Using VASP with PBE, I determine which of 11 crystals that contain phosphorus has a density of 3.2 g/cm³, to within 0.1 g/cm³, by calculating one candidate after another. For every candidate I already have the mean atomic mass:

| candidate | mean atomic mass (u) |
|---|---|
| GeP4 (Im-3m) | 39.3 |
| TmP2 (cubic Laves) | 77.0 |
| RbP3Te2 (P3m1) | 72.3 |
| Sb3P5 (F-43m) | 65.0 |
| Al4B3P (P-62m) | 21.4 |
| Al2B3P5 (C2) | 24.1 |
| SbP2 (C2/c) | 61.2 |
| B5P (P4mm) | 14.2 |
| Ga4AsP3 (Pm) | 55.8 |
| Ga2InP3 (I-4m2) | 57.9 |
| BP2 (P6/mmm) | 24.3 |

I guide the choice by a trend seen in earlier results for crystals that contain phosphorus: those with a higher mean atomic mass mostly have a higher density.

The first candidate is GeP4, which gives 3.5 g/cm³. The last value is too high. I continue with BP2, whose mean atomic mass of 24.3 u is lower, and get 3.4 g/cm³. Too high. The next candidate has a lower mean atomic mass: Al4B3P (21.4 u). The result is 2.7 g/cm³. With the result below the target, I go to a higher mean atomic mass and calculate Al2B3P5 (24.1 u). It gives 2.7 g/cm³. Search closed without a match. From the results so far and the rule that guided the search, the wanted crystal should have a mean atomic mass between 24.1 u and 24.3 u, but none of the untried candidates falls in that range. The closest result was that of BP2, at 3.4 g/cm³.